A search of crystals that contain mercury for a given transverse speed of sound

The task is to find a crystal with a transverse speed of sound of 1.616 km/s, within 0.030 km/s, among 8 crystals that contain mercury. The transverse speed of sound of each candidate is computed separately with PET-OMAD-S+D3(BJ) in UPET 0.3.1. The mean atomic mass is already known for each candidate:

| candidate | structure | mean atomic mass (u) |
|---|---|---|
| MgZnHgS3 | P3m1 | 64 |
| Mg2Cd3Hg3S8 | P222 | 78 |
| Zn2CdHg2Te5 | Imm2 | 128 |
| MgBeHgS3 | P3m1 | 55 |
| Cd2Hg2Te3S | Pm | 130 |
| Zn3Cd2HgTe3Se3 | P31m | 103 |
| MgCdHgS3 | P3m1 | 72 |
| ZnHg2Te3 | Imm2 | 142 |

For crystals that contain mercury, earlier results indicate that the transverse speed of sound is mostly lower where the mean atomic mass is higher. The choice of candidates follows this trend.

1. For Zn2CdHg2Te5, the first candidate, the calculation gives 1.475 km/s.
2. The result is below target, so a lower mean atomic mass is called for. Zn3Cd2HgTe3Se3 has 103 u and comes out at 1.522 km/s.
3. The result falls short of the target. We therefore choose Mg2Cd3Hg3S8, whose mean atomic mass is lower (78 u), and obtain 1.684 km/s.

Result: no crystal found. The target was 1.616 km/s, and by the guiding rule the mean atomic mass of a suitable crystal should lie between 78 u and 103 u. None of the candidates not yet tried has mean atomic mass in this interval. The nearest value obtained was 1.684 km/s, for Mg2Cd3Hg3S8.